Calculations with UPET, using PET-MAD-S 1.6, are performed candidate by candidate in order to find which of 11 crystals of three elements has a volume per atom of 16.142 Å³, within 0.300 Å³.

For each candidate, the mean atomic mass is available beforehand, as shown below.

| candidate | structure | mean atomic mass (u) |
|---|---|---|
| HfSnH4 | R-3m | 50.2 |
| TaAlO4 | P-4m2 | 45.3 |
| TaSbO5 | Pmc2_1 | 54.7 |
| TiTl2F6 | P-3m1 | 63.4 |
| Sn4Se7S | C2 | 88.3 |
| Ti3WC4 | I4/mmm | 46.9 |
| Si4GeC5 | P3m1 | 24.5 |
| NaAg3F4 | Pm-3m | 52.8 |
| TaNb6P7 | P-6m2 | 68.2 |
| TiNbN2 | P4/nmm | 42.2 |
| In4AsN3 | P-43m | 72.0 |

Which candidate to try is decided with reference to crystals of three elements, for which earlier work shows that a higher mean atomic mass is mostly accompanied by a larger volume per atom.

1. We begin with Ti3WC4, which gives 10.174 Å³.
2. To raise the result, a candidate with a higher mean atomic mass is needed, and TaNb6P7 (68.2 u) is calculated next, giving 15.932 Å³.

This is the crystal that was looked for, and no further candidates need be examined.